For FeCo (Cmmm), the question is which thickness of a film with (100) faces brings the net spin moment per atom to 2.25 μB, within 0.01 μB. This is answered by calculations with WC in GPAW. The calculations start from structures that had been relaxed with PBEsol. Runs are limited to 4.2, 5.6, 6.9 and 8.3 Å, and no intermediate settings are available.

At 4.2 Å, the starting point, the result is 2.30 μB.

At the extreme setting used first, the value was too high. Settings on one side are therefore the only ones left, and 5.6 Å was tried next. It gave 2.27 μB.

Since the last step moved toward the target but fell short, the next setting is 8.3 Å, further along. The result is 2.20 μB.

As the target lies between what was found at 5.6 Å and at 8.3 Å, the search continues at 6.9 Å, which gives 2.25 μB.

This agrees with the target of 2.25 μB within the tolerance, and the search ends after four runs.